Calculations with PBE in FLEUR MaX-R8.1 serve to locate the thickness of a film with (111) faces at which Fe (bcc) reaches a net spin moment per atom of 2.680 μB, within 0.008 μB. The available settings were limited to 4.1, 4.9, 5.7 and 6.6 Å.

Starting at 5.7 Å, the calculation gives 2.652 μB.

A second run at 6.6 Å is needed, because the value is too low and one point alone does not show the direction. It gives 2.553 μB.

The wrong direction was taken, so 4.9 Å, on the other side, is tried next. It yields 2.679 μB.

Here the target of 2.680 μB is met within the tolerance, after three runs in total.